At which biaxial strain in the (001) plane does the maximum zone-centre phonon frequency without LO shift of HfC (rock salt) come to 459.2 cm⁻¹, within 5.0 cm⁻¹? This question is answered here with PBE calculations in Quantum ESPRESSO. Only the settings -2.4, -1.6, -0.8 and 0 % were available for the runs.

A first run was made at −1.6 % and gave 473.6 cm⁻¹. As the value so far is too high and one run gives no direction, a second calculation at −0.8 % was carried out, with the result 449.5 cm⁻¹. Neither −1.6 % nor −0.8 % meets the tolerance, although the target of 459.2 cm⁻¹ lies between their results and the two settings are neighbours. The closest result is 449.5 cm⁻¹, from −0.8 %. Drawing a straight line between both results gives about −1.12 % for the target.